This search looks for the biaxial strain in the (0001) plane at which the density of GaP (wurtzite) hits 4.076 g/cm³ to within 0.010 g/cm³, using PET-OMat-S as implemented in UPET. The setup allows runs at -1.5, -0.75, 0, +0.75 and +1.5 % and at nothing in between.

Our first setting is 0 %. It gives 3.999 g/cm³.
The current result is too low. It helps to recall that stretching a crystal usually lowers its density. Following that, we moved to -1.5 %, with a result of 4.101 g/cm³.
Since the results at -1.5 % and 0 % bracket the target, we pick -0.75 %, which lies between them, and get 4.049 g/cm³.
The search ends without a match. The target of 4.076 g/cm³ lies between the results for -1.5 % and -0.75 %, which are neighbouring settings, but neither result is within the tolerance. The closer one is -1.5 %, with 4.101 g/cm³. A straight line between the two results reaches the target at about -1.14 %.